To find the biaxial strain in the (0001) plane at which InSe (P6_3/mmc) has a minimum direct gap of 0.701 eV (within 0.030 eV), I did a series of r2SCAN+D4 runs with VASP. Bear in mind that the only settings available for runs are -2, -1, 0 and +1 %.

I started at 0 %, which gave 0.882 eV. Too high, then, though from one point there's no telling which way to go. I therefore did a second run at +1 %, which came out at 0.680 eV. That falls within the tolerance, so no further runs were needed.